Candidate selection for a required effective electron mass among crystals that contain lanthanum

This memo sets out a search among 9 crystals that contain lanthanum for an effective electron mass of 0.43 mₑ within 0.02 mₑ, calculating one candidate at a time with r2SCAN+D3(BJ) in VASP 6.6.1.

Previous calculations provide the band gap for each candidate, as follows.

```json
[
  {"candidate": "La2SeCl2F2 (R-3m)", "band gap (eV)": 3.1},
  {"candidate": "RbLaO2 (R-3m)", "band gap (eV)": 3.9},
  {"candidate": "La2Te2S (R-3m)", "band gap (eV)": 1.3},
  {"candidate": "KLaO2 (R-3m)", "band gap (eV)": 4.2},
  {"candidate": "LaAl2BiO6 (P4_2/mcm)", "band gap (eV)": 3.4},
  {"candidate": "LaCuSeO (P4/nmm)", "band gap (eV)": 1.9},
  {"candidate": "LiLa4AuO8 (Cmmm)", "band gap (eV)": 2.1},
  {"candidate": "Na2La2BiCl5 (I4/mmm)", "band gap (eV)": 0.3},
  {"candidate": "La2GeI2 (R-3m)", "band gap (eV)": 0.6}
]
```

The selection draws on earlier results for crystals that contain lanthanum, in which a larger band gap has mostly been accompanied by a larger effective electron mass.

The first calculation, for LiLa4AuO8, yields 1.32 mₑ.

The value exceeds the target. We therefore moved to Na2La2BiCl5, whose band gap is smaller at 0.3 eV, and obtained 0.19 mₑ.

The last two results, joined by a straight line, point to a band gap of about 0.7 eV. La2GeI2, with 0.6 eV, is the closest remaining candidate and gives 0.46 mₑ.

Outcome: no match found. The guiding rule, taken together with the results so far, places the band gap of the required crystal between 0.3 eV and 0.6 eV. No untried candidate lies in that interval. Closest result recorded: La2GeI2, with 0.46 mₑ.